The question addressed here is which strain along [11-20] under uniaxial stress yields a volume per atom of 12.79 Å³ for Al3Ga2In3N8 (P3m1), within 0.01 Å³. It is answered by SevenNet-0 calculations in SevenNet 0.13.0. Runs can be carried out at -2.4, -1.2, 0, +1.2 and +2.4 % and at no other settings.

Starting at 0 %, the calculation yields 12.85 Å³. It is known that stretching a crystal usually gives it more volume. With the value so far too high, -2.4 % was therefore calculated next, giving 12.72 Å³. A straight line through the last two results reaches the target at about -1.1 %. The nearest available setting, -1.2 %, gives 12.79 Å³. The target value, 12.79 Å³, is thus reached within the tolerance, and the search was stopped.